Among 13 crystals of space group P2_1/c, I looked for one with a transverse speed of sound of 1.514 km/s, within 0.100 km/s. I calculated the transverse speed of sound with PBEsol in VASP, one candidate at a time.

Here are the candidates with their mean nearest-neighbour distance, as found in earlier calculations:

| candidate | mean nearest-neighbour distance (Å) |
|---|---|
| ZnCdSe4 | 2.483 |
| TiO2 | 1.914 |
| CaMgO4 | 1.717 |
| Ag2Te | 2.822 |
| LiZnN | 1.950 |
| RbTlBr4 | 2.833 |
| ZrO2 | 2.084 |
| OsAsS | 2.347 |
| RbHSO4 | 1.539 |
| AuP2 | 2.265 |
| MgAs2P2 | 2.361 |
| ZrSnO4 | 2.072 |
| KAuO2 | 2.149 |

I chose candidates using a trend from earlier results for crystals of space group P2_1/c. Within this group, a larger mean nearest-neighbour distance is mostly accompanied by a lower transverse speed of sound.

The first candidate was LiZnN. Its transverse speed of sound came out as 3.253 km/s. The result was above the target, so the next run was ZnCdSe4, with its larger mean nearest-neighbour distance of 2.483 Å. It gave 1.976 km/s. A linear estimate from the last two results points to a mean nearest-neighbour distance of about 2.676 Å. Among those left, Ag2Te with 2.822 Å comes closest, and its result was 1.447 km/s. With this result within the tolerance, the search is over after three runs, and this is the crystal I was after.